**Tuning the product of resistivity and mean free path of WC (WC type) by biaxial strain in the (10-10) plane**

The question addressed here is at which biaxial strain in the (10-10) plane the product of resistivity and mean free path of WC (WC type) comes to 33.81 ×10⁻¹⁶ Ω m² within 0.30 ×10⁻¹⁶ Ω m². Calculations with r2SCAN in the unnamed plane-wave code provide the answer. Runs can be carried out at 0, +0.75, +1.5 and +2.25 %, and at no other setting.

The first run, at 0 %, gives 28.04 ×10⁻¹⁶ Ω m². The value from the first run, made at the end of the available range, is too low. The search accordingly moves to the settings that remain on one side, beginning with +1.5 %, which gives 32.52 ×10⁻¹⁶ Ω m². A straight line through the last two runs reaches the target at about +1.93 %. The nearest available setting is +2.25 %, which gives 33.65 ×10⁻¹⁶ Ω m². With the result inside the tolerance, the search is complete after three runs.